This memo records a search among 8 crystals that contain aluminium for an electronic permittivity of 5.285 within 0.200, calculating one candidate at a time with LDA in VASP 6.6.1. Band gap for each candidate, from earlier calculations:

| candidate | structure | band gap (eV) |
|---|---|---|
| AlInO3 | R32 | 2.68 |
| YAlO3 | R-3 | 4.71 |
| GaAlN2 | P-6m2 | 2.07 |
| Al4GaP5 | Imm2 | 1.42 |
| AlP | zinc blende | 1.43 |
| YAl3O6 | R3 | 5.15 |
| AlGa2InO6 | R3 | 2.88 |
| LuAlO3 | R32 | 4.15 |

For crystals that contain aluminium, earlier results show that those with a larger band gap mostly have a lower electronic permittivity. The next candidate is chosen on this basis. First run: AlInO3, giving 4.038. To raise the value, a crystal with a smaller band gap is taken: GaAlN2, at 2.07 eV. Its result is 5.390. The target of 5.285 is met by this crystal, and the search stops here.